Out of 14 crystals that contain tellurium, we look for one with a density of 6.263 g/cm³, within 0.100 g/cm³, and compute the density one candidate at a time with PBE+D3(BJ) in SIESTA. For each candidate, the mean atomic mass is already known. Here it is:

| candidate | structure | mean atomic mass (u) |
|---|---|---|
| BaCuTeF | P4/nmm | 86.9 |
| MgCdTe2 | P3m1 | 98.0 |
| Mg7PbTe2Se6 | Amm2 | 69.1 |
| ZnTe | zinc blende | 96.5 |
| MgCdTeS | P3m1 | 74.1 |
| MgZnHg2Te4 | I-4 | 125.2 |
| Hg8Te6SeS | Amm2 | 155.1 |
| Zn6Te4SeS | C222 | 84.5 |
| Mg2ZnHgTe3Se | Pm | 97.0 |
| Zn3Hg3Te2Se3S | P31m | 110.2 |
| MgZn3Te2S2 | P3m1 | 67.5 |
| Ga2CdTe4 | I-4 | 108.9 |
| Mg2Zn2Te3Se | Pm | 80.1 |
| MgCdTe2 | P-4m2 | 98.0 |

Among crystals that contain tellurium, a higher mean atomic mass mostly goes with a higher density, judging by earlier results. That guides our choice here.

Our first calculation, for MgZn3Te2S2, gives a density of 4.463 g/cm³. Since we're below the target, we try Ga2CdTe4, with its higher mean atomic mass of 108.9 u. It gives 5.622 g/cm³. A straight line through the last two results aims at a mean atomic mass near 131.8 u. So we run MgZnHg2Te4, whose mean atomic mass of 125.2 u is the closest left, and get 6.263 g/cm³. This crystal fits 6.263 g/cm³, and the search ends here after three runs.